Our aim was to tune the biaxial strain in the (001) plane until the mean nearest-neighbour distance of Cs3AuGe4 (Pmmn) came within 0.002 Å of 2.970 Å. All runs were done in VASP 6.6.1 with PBEsol. Our choice was restricted to the settings we could actually run, which were -1.2, 0, +1.2 and +2.4 %.

The first run, at 0 %, gives 2.945 Å. So far the value is too low. We know that stretching a crystal usually moves its atoms apart, so the next step was +1.2 %, which gave 2.958 Å. Drawing a straight line through the last two results puts the target near +2.3 %, so we ran the closest available setting, +2.4 %, and got 2.970 Å. That is within the tolerance, so the search stops here.